Searching among crystals that contain oxygen for a chosen minimum direct gap

This study searches among 9 crystals that contain oxygen for one with a minimum direct gap of 3.447 eV, to within 0.200 eV, calculating candidates one by one with PBE+D3(BJ) in Quantum ESPRESSO 7.5. All crystals were first relaxed with PBEsol, and the calculations were then performed on the relaxed structures. For all candidates, the mean atomic mass is known in advance, as shown below.

```
candidate        mean atomic mass (u)
Si3GeO8 (P2/m)                  23.74
GaInO3 (R3c)                    46.51
SiO2 (P6_222)                   20.03
SiO2 (Pccn)                     20.03
GeO2 (P6_222)                   34.88
SnO2 (P6_222)                   50.24
SiGeO4 (Cmmm)                   27.45
MgZn3O4 (P-4m2)                 35.56
Al2GaInO6 (R3)                  33.45
```

The search is guided by a trend seen in earlier results for crystals that contain oxygen, where a higher mean atomic mass mostly comes with a smaller minimum direct gap.

The search starts with SiO2 (Pccn). Its calculated minimum direct gap is 5.657 eV. To bring the value down toward the target, we move to a higher mean atomic mass with GeO2, whose mean atomic mass is 34.88 u. Its result is 3.353 eV. That value is close enough to the target of 3.447 eV, so this crystal is the one sought.